**Which of the gold-doped crystals has the wanted substitution energy**

Question: which of 11 gold-doped crystals has a substitution energy of 0.313 eV, within 0.070 eV? Method: MACE-MPA-0 in MACE, one candidate per run.

Below is the distance to the site's neighbours for every candidate. These values were calculated earlier.

```json
[
  {"candidate": "Mo", "crystal structure": "bcc", "defect": "Au-doped, cell of 32 atoms", "mean distance to neighbours (Å)": 2.792},
  {"candidate": "Pt", "crystal structure": "fcc", "defect": "Au-doped, cell of 27 atoms", "mean distance to neighbours (Å)": 2.824},
  {"candidate": "Mg3ZnO4", "crystal structure": "C2/m", "defect": "Au-doped, cell of 32 atoms", "mean distance to neighbours (Å)": 2.354},
  {"candidate": "CdS", "crystal structure": "wurtzite", "defect": "Au-doped, cell of 36 atoms", "mean distance to neighbours (Å)": 2.535},
  {"candidate": "Cu3Pd", "crystal structure": "Cu3Au type", "defect": "Au-doped, cell of 32 atoms", "mean distance to neighbours (Å)": 2.661},
  {"candidate": "Ga5Ni", "crystal structure": "I4/mcm", "defect": "Au-doped, cell of 24 atoms", "mean distance to neighbours (Å)": 2.751},
  {"candidate": "MnFeNi5Pt", "crystal structure": "Immm", "defect": "Au-doped, cell of 32 atoms", "mean distance to neighbours (Å)": 2.594},
  {"candidate": "Cd3Hg3Te4Se2", "crystal structure": "Cm", "defect": "Au-doped, cell of 24 atoms", "mean distance to neighbours (Å)": 2.742},
  {"candidate": "Ba2ZnSb2", "crystal structure": "Ibam", "defect": "Au-doped, cell of 30 atoms", "mean distance to neighbours (Å)": 2.891},
  {"candidate": "TiPtSi2", "crystal structure": "Pm", "defect": "Au-doped, cell of 32 atoms", "mean distance to neighbours (Å)": 2.743},
  {"candidate": "CdZnS2", "crystal structure": "P-4m2", "defect": "Au-doped, −1.5% biaxial strain in the (001) plane, cell of 32 atoms", "mean distance to neighbours (Å)": 2.517}
]
```

Within gold-doped crystals, the substitution energy is mostly lower where the distance to the site's neighbours is larger. Earlier results show this trend. It guides which candidate comes next.

Starting with Au-doped Ba2ZnSb2 gives 0.088 eV.

The result is below the target. The next candidate should have a smaller distance to the site's neighbours. Au-doped Pt, at 2.824 Å, gives 0.304 eV.

That is close enough to 0.313 eV. This crystal is the one looked for.